# Matching a required elastic constant C12 within a set of crystals that contain magnesium

Among 12 crystals that contain magnesium, the search looks for one with an elastic constant C12 of 115.07 GPa, within 2.00 GPa. Each candidate is calculated separately with PET-OMat-S in UPET. The table below collects the mean nearest-neighbour distance of all candidates, as obtained in earlier calculations.

| candidate | mean nearest-neighbour distance (Å) |
|---|---|
| CaMgSn2 (P4/mmm) | 3.295 |
| Mg2Fe3Co3C2 (P4mm) | 2.045 |
| MgBe3SeS3 (R3m) | 2.179 |
| Mg2Ge (antifluorite) | 2.776 |
| Mg2Zn5CdS8 (R3m) | 2.384 |
| MgSn2Se2S (P-3m1) | 2.859 |
| MgZn5Se2S4 (P3m1) | 2.383 |
| SrMg2Bi2 (P-3m1) | 3.075 |
| Mg3Ag2Te4 (P-43m) | 2.842 |
| MgCu3O4 (P3m1) | 1.960 |
| BaMg4 (I4/mmm) | 3.215 |
| Na2MgMn3O8 (R-3m) | 1.990 |

Among crystals that contain magnesium, a larger mean nearest-neighbour distance mostly goes with a lower elastic constant C12, according to earlier results. This guides the choice of candidates.

1. The search starts with SrMg2Bi2, which gives 18.40 GPa.
2. Too low. The next candidate, MgCu3O4, has a smaller mean nearest-neighbour distance of 1.960 Å and gives 116.04 GPa.

The value meets the target 115.07 GPa within the tolerance, so this crystal is the result of the search.